## Reaching a set mean nearest-neighbour distance in ZnTe (zinc blende) by adjusting the biaxial strain in the (001) plane

At which biaxial strain in the (001) plane does the mean nearest-neighbour distance of ZnTe (zinc blende) come to 2.6338 Å, within 0.0009 Å? Calculations with PBEsol in VASP answer this. No values are stored for settings other than -0.8, 0, +0.8 and +1.6 %.

A first calculation at 0 % yields 2.6278 Å.
It is known that stretching a crystal usually moves its atoms apart. With the current value too low, the next setting is +0.8 %, and it gives 2.6340 Å.
Since this lies within the tolerance of the target, no further runs are needed.